Using PBE in Quantum ESPRESSO, we compute the density of 12 crystals of four elements one by one until a candidate reaches 6.2 g/cm³ within 0.3 g/cm³. The candidates and their known mean atomic mass are as follows.

| candidate | mean atomic mass (u) |
|---|---|
| AlFeNiAg (F-43m) | 62 |
| ZnCdC2O6 (R-3) | 30 |
| Hf2Ta3MoC6 (Cm) | 89 |
| Zr2Hf2CN3 (R-3m) | 74 |
| AlCo4SiO8 (F-43m) | 30 |
| CsTlBrF (P4mm) | 109 |
| Sc2GaInO6 (P-3m1) | 37 |
| K2NaScF6 (P4/mmm) | 26 |
| BaSrMn2O6 (Fm-3m) | 43 |
| ZrTiPb2O6 (P4mm) | 65 |
| CrAlW2N2 (P4mm) | 79 |
| AlGa2SbP2 (P3m1) | 58 |

The choice follows a trend from earlier results: among crystals of four elements, a higher mean atomic mass mostly comes with a higher density.

1. The first candidate is ZnCdC2O6, whose density comes out at 4.6 g/cm³.
2. This is too low, so we turn to a crystal with a higher mean atomic mass: BaSrMn2O6, with a mean atomic mass of 43 u, gives 6.0 g/cm³.

This crystal fulfils the criterion, which concludes the search.